Using PBE in VASP 6.6.1, we determine the biaxial strain in the (0001) plane at which InAgO2 (P6_3/mmc) attains a maximum zone-centre phonon frequency without LO shift of 613 cm⁻¹, to within 1 cm⁻¹. We compute this quantity only at -3, -2, -1 and 0 %.

A first calculation at 0 % gives 606 cm⁻¹.

Because the first run sits at an extreme setting and its value falls short of the target, every remaining candidate lies on one side. The next run uses -2 % and yields 613 cm⁻¹.

This result lies within the tolerance, and the search ends.